# Adjusting the biaxial strain in the (11-20) plane to reach a target density in ZrHfN2 (P-6m2)

The question was at which biaxial strain in the (11-20) plane the density of ZrHfN2 (P-6m2) comes to 10.25 g/cm³, within 0.05 g/cm³. I answered it by calculations with PBE in VASP. The calculations can only be carried out at -3, -1.5, 0, +1.5 and +3 %, so the answer is limited to these settings.

A first run at 0 % gave a value of 10.38 g/cm³. It is known that stretching a crystal usually lowers its density. As the value was too high, the next run used +3 %, and the result was 9.93 g/cm³. The last two runs, joined by a straight line, suggest about +0.9 %. At +1.5 %, the nearest setting available, the result was 10.15 g/cm³. I was not able to find a setting that reaches the target. The results for 0 % and +1.5 %, which are adjacent among the available settings, bracket 10.25 g/cm³ without either being within the tolerance. The closest result is that of +1.5 %, 10.15 g/cm³. On a straight line between the two, the target would be reached at about +0.8 %.